Which of the crystals of the WC type has the wanted density of states near the Fermi level?

Out of 12 crystals of the WC type, which one has a density of states near the Fermi level of 1.759 states/eV per atom (within 0.040 states/eV per atom)? To find out, we calculated the density of states near the Fermi level for the candidates one after the other, using LDA in VASP. From earlier calculations we already know the mean nearest-neighbour distance for every candidate. These values are shown here:

| candidate | mean nearest-neighbour distance (Å) |
|---|---|
| RuMo | 2.695 |
| TiC | 2.179 |
| NbP | 2.521 |
| TiCo | 2.463 |
| AgMo | 2.720 |
| LuY | 3.355 |
| CuIr | 2.611 |
| MoP | 2.430 |
| RhW | 2.702 |
| TiAl | 2.814 |
| CoW | 2.574 |
| MoC | 2.171 |

Among crystals of the WC type, earlier results show that a higher density of states near the Fermi level is mostly found where the mean nearest-neighbour distance is larger. This guided our choice.

For MoC, our first candidate, we get a density of states near the Fermi level of 0.209 states/eV per atom.

The result is too low. LuY, with a mean nearest-neighbour distance of 3.355 Å, is a candidate with a larger mean nearest-neighbour distance, and it gives 1.740 states/eV per atom.

So this is the crystal we were looking for.